## Reaching a set lattice thermal conductivity at 300 K in GaN (wurtzite) by changing the biaxial strain in the (0001) plane

For GaN (wurtzite), which biaxial strain in the (0001) plane brings the lattice thermal conductivity at 300 K to 187.78 W/(m K), within 4.00 W/(m K)? We calculate it with PBEsol, using VASP 6.6.1. Only 0, +0.8, +1.6 and +2.4 % are possible settings for a run here.

The first run, at 0 %, gives 215.96 W/(m K). The first run used an end of the available range and gave a value above the target. Only settings on one side remain, so +0.8 % is run next. It gives 195.63 W/(m K). We moved toward the target but not far enough. The next run, at +2.4 %, gives 154.20 W/(m K). The runs at +0.8 % and +2.4 % enclose the target. A run at +1.6 %, between them, gives 174.79 W/(m K). So the search ends without a match. +0.8 % and +1.6 % are adjacent settings that bracket 187.78 W/(m K), but neither is close enough. Of the two, +0.8 % is closer, giving 195.63 W/(m K). A linear estimate puts the crossing at about +1.10 %.